Which biaxial strain in the (110) plane gives ZrTi3O8 (P-4m2) the minimum direct gap we want

At what biaxial strain in the (110) plane does ZrTi3O8 (P-4m2) reach a minimum direct gap of 2.24 eV, to within 0.01 eV? I run revPBE calculations in ABINIT 10.8.3 to answer that. I relaxed the crystal structures beforehand with r2SCAN, a different method from the one behind these values. Keep in mind that the setup allows -3.6, -2.4, -1.2 and 0 % and nothing else.

I start at -2.4 % and get 2.20 eV. Too low so far, and one point does not show which way to move. A second run at 0 % gives 2.28 eV.

A straight line through the last two runs reaches the target at about -1.2 %. The nearest setting available is -1.2 %, and it gives 2.24 eV. This meets the target 2.24 eV within the tolerance, so no further runs are needed.